Let us find, among 13 crystals of space group P2_1/c that contain sulfur, one whose band gap is 2.001 eV within 0.100 eV. We calculate the candidates one by one with PBE in GPAW.

Each candidate's mean atomic mass is known in advance and listed here.

| candidate | mean atomic mass (u) |
|---|---|
| CaBeS4 | 29.56 |
| MgBeS4 | 26.93 |
| K3GaS3 | 40.46 |
| CsHSO4 | 32.85 |
| CuAgS2 | 58.88 |
| Na2ZnS2 | 35.10 |
| SnPS3 | 49.17 |
| BaBeS4 | 45.76 |
| HfS2 | 80.87 |
| ZnCuS4 | 42.86 |
| WS3 | 70.00 |
| FeTeS | 71.83 |
| SrBeS4 | 37.48 |

Earlier results for crystals of space group P2_1/c that contain sulfur show that those with a higher mean atomic mass mostly have a smaller band gap. We use this to guide the choice.

1. Our first calculation is for CaBeS4, and it gives a band gap of 1.878 eV.
2. Since the result is too low, MgBeS4 comes next. Its mean atomic mass of 26.93 u is lower. The calculation gives 2.007 eV.

That matches the target of 2.001 eV, so the search ends with this crystal.